**Finding a crystal with a chosen density among crystals that contain palladium**

Among 16 crystals that contain palladium, we search for one with a density of 5.30 g/cm³ within 0.30 g/cm³, calculating each candidate separately with MACE-MPA-0 in MACE. For every candidate, the mean atomic mass is known beforehand, as shown below.

```json
[
  {"candidate": "FePd6Pt", "structure": "P4/mmm", "mean atomic mass (u)": 111.18},
  {"candidate": "Pd2Si", "structure": "P-62m", "mean atomic mass (u)": 80.31},
  {"candidate": "Cu3Pd3Sn2", "structure": "R-3m", "mean atomic mass (u)": 93.41},
  {"candidate": "FePd", "structure": "P4/mmm", "mean atomic mass (u)": 81.13},
  {"candidate": "Fe3Pd", "structure": "Immm", "mean atomic mass (u)": 68.49},
  {"candidate": "Ta8Pd", "structure": "I4/mmm", "mean atomic mass (u)": 172.67},
  {"candidate": "NiPdSn4", "structure": "P4/mmm", "mean atomic mass (u)": 106.66},
  {"candidate": "Ca2PdO3", "structure": "Immm", "mean atomic mass (u)": 39.10},
  {"candidate": "NiPdSiGe", "structure": "P2_1", "mean atomic mass (u)": 66.46},
  {"candidate": "Pd4Bi3Sb", "structure": "P-6m2", "mean atomic mass (u)": 146.80},
  {"candidate": "MnFePd2", "structure": "Pmmm", "mean atomic mass (u)": 80.91},
  {"candidate": "Ni5Pd2IrSi8", "structure": "Cm", "mean atomic mass (u)": 57.70},
  {"candidate": "Co2PdRuSi8", "structure": "P2/m", "mean atomic mass (u)": 45.84},
  {"candidate": "Co8PdRu", "structure": "P2/m", "mean atomic mass (u)": 67.90},
  {"candidate": "Fe2Pd3Pt2", "structure": "I4/mmm", "mean atomic mass (u)": 117.30},
  {"candidate": "NiPdB", "structure": "P4/mbm", "mean atomic mass (u)": 58.64}
]
```

The next candidate was chosen using a trend from earlier results for crystals that contain palladium: a higher mean atomic mass mostly goes with a higher density. The first calculation, for Fe2Pd3Pt2, gives 13.30 g/cm³. The value lies above the target. The next candidate, Ca2PdO3, has a lower mean atomic mass of 39.10 u and gives 4.82 g/cm³. A linear estimate from the last two results points to a mean atomic mass of about 43.53 u. The closest remaining candidate is Co2PdRuSi8, with 45.84 u, which gives 5.34 g/cm³. The result matches the target of 5.30 g/cm³ within the tolerance, so this crystal is the one sought.